**How share of Se replaced by Te controls the volume per atom of Se (P3_121)**

At what share of Se replaced by Te does the volume per atom of Se (P3_121) reach 28.94 Å³, within 0.40 Å³? Calculations with r2SCAN+D3(BJ) in VASP answer this. The choice of settings is fixed. Calculations can be done at 0, 33.3, 66.7, 83.3 and 100 %, and at no other values.

The first run, at 66.7 %, gives 31.24 Å³. Above target. To learn which way to move, a second run is made at 83.3 %. It gives 32.95 Å³. A straight line through the last two runs reaches the target near 44 %. The closest available setting is 33.3 %. It gives 28.86 Å³. The result matches 28.94 Å³ within the tolerance. We stop here.